# The search for a given longitudinal speed of sound among crystals of space group Cmmm

Among 10 crystals of space group Cmmm, one with a longitudinal speed of sound of 7.6 km/s within 0.2 km/s is sought. Candidates are calculated one after the other with PET-OMAD-S using UPET.

Previous calculations have established the volume per atom of each candidate. The table below presents these values.

| candidate | volume per atom (Å³) |
|---|---|
| BaHfInGe2 | 24.262 |
| Ta2NbW3 | 16.524 |
| TiMo3 | 15.346 |
| V4C3O | 8.809 |
| TiNb7N8 | 10.373 |
| HfSi2SnO8 | 10.023 |
| HfNbAl6 | 16.292 |
| Al3Cu | 14.677 |
| TaSbO5 | 18.566 |
| Mg3ZnO4 | 9.465 |

In selecting candidates, use is made of the observation, based on earlier results for crystals of space group Cmmm, that a larger volume per atom is mostly associated with a lower longitudinal speed of sound.

The calculation for TiMo3, taken first, gives 5.7 km/s. To raise the result, a candidate with a smaller volume per atom is selected, namely TiNb7N8 (10.373 Å³). It yields 7.7 km/s. As this value is within the tolerance of the target, the search is concluded, and this crystal is the one sought.